Which of 12 crystals that contain antimony has a Debye temperature of 165.2 K, within 7.0 K? Calculations with PET-OMAD-S in UPET answer this, one candidate at a time.

Each candidate's mean atomic mass is known beforehand, as the following table shows.

\begin{tabular}{lr}
\hline
candidate & mean atomic mass (u) \\
\hline
Ga2In2Sb3P (Cmm2) & 96 \\
AlIn2Sb2P (P3m1) & 89 \\
Li9BiSb2 (Immm) & 43 \\
Ga2BSbAs2 (P3m1) & 70 \\
InB4Sb5 (R3m) & 77 \\
Al4GaIn2Sb7 (Imm2) & 90 \\
AlGaSbAs (Pc) & 73 \\
Al4SbAsP2 (I-42m) & 46 \\
NaSb2 (cubic Laves) & 89 \\
AlGa2In2Sb5 (C222) & 100 \\
GaBiSbP (Pmm2) & 108 \\
K4Mg4Sb3P (I4mm) & 54 \\
\hline
\end{tabular}

Earlier results for crystals that contain antimony show that those with a higher mean atomic mass mostly have a lower Debye temperature. This guides the choice among the candidates. The search starts with InB4Sb5, and the result is 231.1 K. Since the result exceeds the target, we turn to a higher mean atomic mass and take AlGa2In2Sb5, with 100 u, which gives 219.0 K. As the last result is too high, we move to GaBiSbP, whose mean atomic mass is higher at 108 u, and obtain 162.0 K. This meets the target 165.2 K within the tolerance, and the search among the crystals concludes after three runs.